**HgSe (zinc blende): adjusting biaxial strain in the (001) plane to reach a wanted density**

For HgSe (zinc blende), we look for the biaxial strain in the (001) plane that brings the density to 7.42 g/cm³, allowing a tolerance of 0.01 g/cm³. Each run is a calculation with PET-OMat-S in UPET 0.3.1. It is worth stating the constraint explicitly: the only settings available for runs are -1.2, 0, +1.2 and +2.4 %.

The first run, at 0 %, gives 7.53 g/cm³. The value so far is too high. Since stretching a crystal usually lowers its density, the next setting should lie on the side this indicates, and so we take +2.4 %, which gives 7.43 g/cm³. That meets the tolerance, and we can stop after two runs.